**Finding the biaxial strain in the (11-20) plane that gives Zn3CdSe2S2 (R3m) a set minimum direct gap**

At which biaxial strain in the (11-20) plane does the minimum direct gap of Zn3CdSe2S2 (R3m) come to 1.059 eV? We accept results within 0.020 eV. The calculations use PBEsol in SIESTA 5.4.2. The runs are limited to -1.2, 0, +1.2 and +2.4 %.

We start at 0 %. The result is 1.360 eV.

This is above the target. We cannot yet tell which way to move. A second run at -1.2 % gives 1.373 eV.

The result moved away from the target. We turn around and run at +2.4 %. It gives 1.046 eV.

That is close enough to the target of 1.059 eV. The search stops here.

An interpolation between the runs puts the exact value of 1.059 eV at about +2.30 %.

Table of all runs, in the order they were carried out:

```
strain (%),minimum direct gap (eV)
0,1.360
-1.2,1.373
2.4,1.046
```